### Finding the share of Se replaced by Br that gives Cd3Se2S (Cm) the wanted lattice parameter c

The question for Cd3Se2S (Cm) is at which share of Se replaced by Br its lattice parameter c reaches 10.17 Å, within 0.01 Å. I am answering it with PET-MAD-S 1.6 calculations in UPET 0.3.1. For this question I am limited to the settings 0, 8.33, 12.5 and 25 %, and I cannot place runs between them.

I started at 25 %, which gives 10.29 Å. Since the first value, taken at one end of the available settings, was too high, the remaining candidates all lie on a single side. Next comes 12.5 %, and it gives 10.21 Å. On a linear estimate through the last two runs, the target lies at about 6.2 %. I used 8.33 %, the nearest available, and obtained 10.20 Å. The result is still short of the target, so I went further, to 0 %. The result there is 10.17 Å. That is close enough to the target of 10.17 Å, and the search ends here.